At which strain along [001] under uniaxial stress does the volume per atom of NiPt4Mo2Si5 (Pm) come to 14.471 Å³, within 0.008 Å³? Calculations with PBEsol in VASP answer this. Runs are possible at -2, -1, 0, +1 and +2 % only.

At 0 %, the first calculation gives 14.428 Å³. The current value is too low. It is known that stretching a crystal usually gives it more volume. This points the search to +2 %, and the run there gives 14.511 Å³. A linear estimate from the last two runs puts the target near +1.0 %. The run at +1 %, the closest setting available, gives 14.468 Å³. The search stops at +1 %, which gives 14.468 Å³ and so meets the target. It needed three runs.